This search covers 13 crystals that contain lutetium. We seek a maximum zone-centre phonon frequency without LO shift of 786.05 cm⁻¹ within 20.00 cm⁻¹. Each candidate is calculated in turn with MACE-MPA-0 in MACE. Known values of volume per atom from earlier calculations:

<table>
<tr><th>candidate</th><th>volume per atom (Å³)</th></tr>
<tr><td>LuHg (CsCl type)</td><td>24.2</td></tr>
<tr><td>LuAl2N3 (Immm)</td><td>10.2</td></tr>
<tr><td>LuYCu6 (R-3m)</td><td>17.0</td></tr>
<tr><td>LiLu4AlTe8 (F-43m)</td><td>33.1</td></tr>
<tr><td>LuSc2AlO6 (P4/mmm)</td><td>12.1</td></tr>
<tr><td>LuZnAlPd (F-43m)</td><td>17.6</td></tr>
<tr><td>LuYO3 (P-3m1)</td><td>13.3</td></tr>
<tr><td>LuGa3O6 (R3)</td><td>10.8</td></tr>
<tr><td>LaLu2AlO6 (I4/m)</td><td>13.1</td></tr>
<tr><td>LuGa2InO6 (R3)</td><td>11.7</td></tr>
<tr><td>LuNbO4 (P2_1)</td><td>12.0</td></tr>
<tr><td>LuYAl2O6 (I-42m)</td><td>10.1</td></tr>
<tr><td>Lu3YNi4Sb4 (P-43m)</td><td>20.7</td></tr>
</table>

The choice follows a trend from earlier results for crystals that contain lutetium: where the volume per atom is larger, the maximum zone-centre phonon frequency without LO shift is mostly lower.

The search begins with Lu3YNi4Sb4, which gives 208.49 cm⁻¹.

Below the target, the search moves to a smaller volume per atom and takes LuYAl2O6 (10.1 Å³). This gives 788.30 cm⁻¹.

This is the crystal sought. In total, two runs were made.